For SrBiIO2 (Cmcm), the aim is a minimum direct gap of 4.92 eV, within 0.01 eV. The biaxial strain in the (010) plane is varied, and each setting is calculated with PBE0@PBE in GPAW. The atomic positions and cell shapes had been optimised with PBEsol in advance. Runs can be carried out at -1, -0.5, 0, +0.5 and +1 %, and at no other setting.

The initial run is made at +0.5 % and gives 4.96 eV.

The value so far exceeds the target. To find the direction, a second run is made at +1 %, which gives 4.92 eV.

This meets the target of 4.92 eV within the tolerance. Two runs were needed in total.